Among 13 crystals of three elements, which one has a band gap of 3.2 eV, to within 0.2 eV? Each candidate is calculated in turn with WC, using GPAW. Each crystal structure was first relaxed with PBE, and the calculations were then performed on the relaxed structures.

The following table gives the known mean atomic mass for each candidate.

| candidate | structure | mean atomic mass (u) |
|---|---|---|
| Li2ZrO3 | C2/c | 26 |
| LaCuO2 | R-3m | 59 |
| LaYO3 | P3m1 | 55 |
| Ti2CuAg | P4mm | 67 |
| MgHf2O5 | Cmcm | 58 |
| Si2SnO6 | C222 | 30 |
| CaTiO3 | R3m | 27 |
| SiGeO4 | Pmn2_1 | 27 |
| Y3TaO7 | Cmmm | 51 |
| LaCo2Ge2 | I4/mmm | 80 |
| Ta2Nb3N5 | Amm2 | 71 |
| NbMoN2 | P-6m2 | 54 |
| MoSn3S8 | R-3m | 59 |

For crystals of three elements, previous calculations suggest that as the mean atomic mass rises, the band gap tends to fall. We choose the next candidate on that basis. We start with Ti2CuAg. Its band gap is calculated to be 0.0 eV. The result is below the target, so we move to a crystal with a lower mean atomic mass. We choose Si2SnO6 (30 u), which gives 3.2 eV. This is the crystal we were looking for, so the search stops here.